## Searching crystals of three elements for one with the wanted c-axis thermal expansion coefficient at 300 K

Here is the search for a c-axis thermal expansion coefficient at 300 K of 38.17 ×10⁻⁶/K, within 0.80 ×10⁻⁶/K, among 12 crystals of three elements. The c-axis thermal expansion coefficient at 300 K was calculated for one candidate at a time, with PBEsol in VASP 6.6.1. The candidates' bulk moduli, from calculations done earlier, are set out in this table:

```
candidate,bulk modulus (GPa)
InCuO2 (P6_3/mmc),134.7
HgCdTe2 (P3m1),41.4
BaHI (P4/nmm),29.4
CoPtO2 (R-3m),270.0
In2SbAs (P3m1),47.8
RbLaS2 (R-3m),40.7
Al2BP3 (P3m1),98.3
TiTa3C4 (P4/mmm),325.6
ZrHfN2 (R-3m),278.5
Ga2SbAs (P3m1),58.1
NaNbSe2 (P6_3/mmc),68.0
Ga2PN (P-4m2),118.1
```

Among crystals of three elements, a higher bulk modulus usually goes with a smaller c-axis thermal expansion coefficient at 300 K, at least in earlier results. That steered which candidates I picked.

Al2BP3 was calculated first and gave a c-axis thermal expansion coefficient at 300 K of 0.44 ×10⁻⁶/K. Since the result is below the target, I picked BaHI, whose bulk modulus is lower, at 29.4 GPa. It came out at 38.40 ×10⁻⁶/K. So this is the crystal in question, and the search ended after two runs.